The task is to find which of 16 sheets that contain phosphorus has a band gap of 0.86 eV, within 0.09 eV. The band gap is calculated for one candidate at a time with PBE+D3(BJ) in GPAW.

The mean nearest-neighbour distance of each candidate is known from earlier calculations and is listed below.

```
candidate                  form  mean nearest-neighbour distance (Å)
ScNbP2Br2              3 layers                               2.5093
B4PN3                  3 layers                               1.5127
Zn2PBr                 4 layers                               2.3625
ZnPS3                  3 layers                               2.1424
SiP2                   3 layers                               2.2588
Ge2P2Te      parallel, P over P                               2.3798
Si3Ge3As2P4            2 layers                               2.3251
MoPBr                  3 layers                               2.4955
Hf2PS2Cl           single layer                               2.5341
ZrPbPBr                2 layers                               2.6591
As4P3I3                4 layers                               2.5604
Hg2PI                  3 layers                               2.6193
SiGeP2                 2 layers                               2.3055
AuAsP2Se7              2 layers                               2.2509
Be2PI              single layer                               2.1771
ZnCdP2S6           single layer                               2.1633
```

In earlier work on sheets that contain phosphorus, crystals with a larger mean nearest-neighbour distance have mostly shown a smaller band gap. The next candidate is chosen with this in mind.

The first calculation, for ZnPS3, yielded 2.09 eV. The result exceeds the target. The next candidate is therefore ScNbP2Br2, whose mean nearest-neighbour distance is larger at 2.5093 Å. Its result was 0.79 eV. This identifies the crystal in question, and no further candidates were examined.